Target: a volume per atom of 25.28 Å³ for Si3Ge9Sn4 (P3m1), within 0.04 Å³. Variable: strain along [0001] under uniaxial stress. Method: PBEsol in GPAW. Runs are available only at -1.5, 0, +1.5 and +3 %.

First run, at +3 %: 25.54 Å³. Stretching a crystal usually gives it more volume. With the value too high, the next run uses +1.5 % and gives 25.31 Å³. The target is 25.28 Å³, and this result is within tolerance. The search ends after two runs.